The aim of this numerical experiment is to find the pressure at which the density of W2Si3Ge (Imma) reaches 10.509 g/cm³, within 0.030 g/cm³, using PET-OMat-S calculations in UPET. The setup permits computations at 0, 1.5, 3 and 6 GPa, and no further settings are included in the series.

We begin at 0 GPa, where the calculation yields 10.304 g/cm³. As the current result is too low and pressure raises the density, the search continues on the side this indicates, with 1.5 GPa. That run gives 10.380 g/cm³. A linear estimate based on the two latest runs puts the target near 4.0 GPa. Running at 3 GPa, the nearest available setting, we obtain 10.454 g/cm³. The last step went in the right direction but not far enough, so we continue further to 6 GPa, which gives 10.596 g/cm³. The search ends without a setting that satisfies the tolerance. Settings 3 GPa and 6 GPa are neighbours and their results enclose the target of 10.509 g/cm³, yet both miss it by more than allowed. Interpolating linearly between them places the target near 4.2 GPa, while the closest actual result, 10.454 g/cm³, belongs to 3 GPa.

For reference, all runs are summarized below in the order in which they were made.

| pressure (GPa) | density (g/cm³) |
|---|---|
| 0 | 10.304 |
| 1.5 | 10.380 |
| 3 | 10.454 |
| 6 | 10.596 |